### Crystals that contain phosphorus: search by density

This page follows a search among 12 crystals that contain phosphorus for a density of 5.101 g/cm³, within 0.100 g/cm³. Each candidate gets its own PET-OMat-S calculation in UPET 0.3.1. The following table gives the mean atomic mass, known in advance, for each candidate.

| candidate | structure | mean atomic mass (u) |
|---|---|---|
| Mg3Hg3As2P | P-6 | 95 |
| NbCrP8 | C2 | 39 |
| Al2In2As3P | P1 | 67 |
| Al3AsP2 | Imm2 | 36 |
| Al3Ga3Sb3As2P | P31m | 70 |
| Al3In3P2N4 | Cm | 45 |
| In6SbAsP4 | Pm | 84 |
| VAgP2 | R-3m | 55 |
| Ga5Sb3AsP | R3m | 82 |
| Ta2Nb2AsP3 | Cm | 89 |
| In6SbAs4P | Cm | 95 |
| FeNiP4 | P2/m | 40 |

We choose candidates using a trend from earlier results for crystals that contain phosphorus: where the mean atomic mass is higher, the density is mostly higher.

Our first calculation, for Al3In3P2N4, yields 4.718 g/cm³. This is too low, so we move to a crystal with a higher mean atomic mass: Al2In2As3P, with 67 u. It gives 4.377 g/cm³. The result for Al2In2As3P runs against the rule of thumb, so other factors besides the mean atomic mass play a part. Since the value is too low, we try Ga5Sb3AsP, which has a higher mean atomic mass (82 u). It gives 5.061 g/cm³. This crystal matches the target of 5.101 g/cm³, and the search ends.